**Search over biaxial strain in the (0001) plane for a target volume per atom of V4InC3 (P6_3/mmc)**

Goal: a volume per atom of 11.167 Å³ (tolerance 0.030 Å³) for V4InC3 (P6_3/mmc), by adjusting the biaxial strain in the (0001) plane. Method: PET-OMAD-S in UPET. I can only run calculations at the following settings: 0, +1.5, +3 and +4.5 %.

The first run, at 0 %, gave 10.792 Å³. At this point the result is too low. I know that stretching a crystal usually gives it more volume, so the next setting to try is +3 %. It gave 11.184 Å³. The result lies within the tolerance of the target, so no further runs are needed. The exact target of 11.167 Å³ corresponds to roughly +2.87 %, interpolated between the runs.